We determine the pressure at which the lattice parameter c of MgZnSi2N4 (Pc) reaches 7.97 Å to within 0.01 Å, using PET-MAD-S 1.6 calculations performed with UPET. The available runs are restricted to settings of 0, 5, 10 and 20 GPa.

An initial calculation at 0 GPa yields 8.09 Å. The value obtained so far is too high. Since pressure usually shortens the lattice parameters, the next run used 5 GPa, which gave 8.02 Å.

The straight line through the preceding two runs meets the target at roughly 8.6 GPa. At the nearest available setting, 10 GPa, the result is 7.96 Å. The value thus meets the target of 7.97 Å within the stated tolerance, and the search ends here after three runs.